Problem: from 14 crystals that contain molybdenum, find a crystal with a Young's modulus of 302.16 GPa (tolerance 20.00 GPa). The Young's modulus is computed with PET-OMat-S in UPET for one candidate at a time.

Earlier calculations have already determined the formation energy of each candidate. These values are listed here.

```
candidate         formation energy (eV/atom)
Zr2MnMoB8 (Pmmm)                     -0.6140
ZrMo2N3 (P6_322)                     -0.7879
Ta2WMo3C6 (Cm)                       -0.1229
CrW3Mo2N6 (R3)                       -0.3892
Cr3Mo3Ge2 (R32)                      -0.0725
Ta2W3MoN6 (P3m1)                     -0.3456
Ta2NbMoC3 (Pm)                       -0.4363
CrMoB8 (C2/m)                        -0.1806
TaNbMo (P3m1)                        -0.0742
RhRu3W2Mo2 (Pm)                       0.0430
Ti2Mo2CN3 (P3m1)                     -0.7950
Ti2MoSi5Ge (Cm)                      -0.3850
Zr2HfMoN4 (C2/m)                     -1.4481
CrMoS6 (Fm-3m)                        0.1271
```

For crystals that contain molybdenum, earlier results suggest that a higher formation energy usually comes with a lower Young's modulus, so the choice follows that trend. For CrMoS6, chosen first, the result is 56.54 GPa. The result is below the target. The next candidate should have a lower formation energy, and Ta2NbMoC3 (formation energy -0.4363 eV/atom) gives 302.29 GPa. Its result lies within the tolerance, so this is the crystal that was looked for.